A value of the share of Zn replaced by Mg is looked for at which the lattice parameter c of ZnSe (wurtzite) lies within 0.0100 Å of 6.7427 Å. The calculations are done in VASP 6.6.1 with PBEsol. Calculations can be run only at the following settings: 0, 25, 50, 75 and 100 %.

To begin with, a calculation is made at 25 %. It gives 6.6203 Å. The result is too low, but with only one run it is not known which way the setting should be changed. A second run is therefore made at 50 %, and 6.6791 Å is obtained. From the last two runs, a straight line gives about 77 % for the target. The closest available setting, 75 %, is chosen, and 6.7452 Å is found. The result is close enough to the target, 6.7427 Å, and no further runs are needed. In total, three runs were made.